# Pressure and the lattice parameter b of HfAl (Cmcm)

At which pressure does the lattice parameter b of HfAl (Cmcm) reach 10.61 Å, within 0.02 Å? Calculations with r2SCAN in GPAW answer this question. For this search, the permitted settings are 0, 5, 10, 15 and 20 GPa and no others.

The search begins at 0 GPa, which gives 10.84 Å.

So far the value is too high. Since pressure usually shortens the lattice parameters, the next setting lies on the side that corrects this, and 10 GPa gives 10.60 Å.

With this, the search is complete after two runs.

An interpolation between the runs places exactly 10.61 Å at about 9.58 GPa.